Lattice parameter c of Th2BiN2 (I4/mmm) as a function of pressure

To locate the pressure that brings the lattice parameter c of Th2BiN2 (I4/mmm) to 13.7600 Å (tolerance 0.0200 Å), we carried out a series of PET-OMat-S calculations with UPET 0.3.1. Calculations are available only at the following settings: 0, 1, 2 and 4 GPa.

The search started at 0 GPa with a result of 14.1805 Å.

It is known that pressure usually shortens the lattice parameters. As the value so far was too high, the search moved to 1 GPa, where the result was 14.0455 Å.

From a linear estimate based on the last two runs, the target should be reached near 3.1 GPa. The run at 4 GPa, the nearest available setting, gives 13.7506 Å.

With the target of 13.7600 Å reproduced within the tolerance, the search is complete.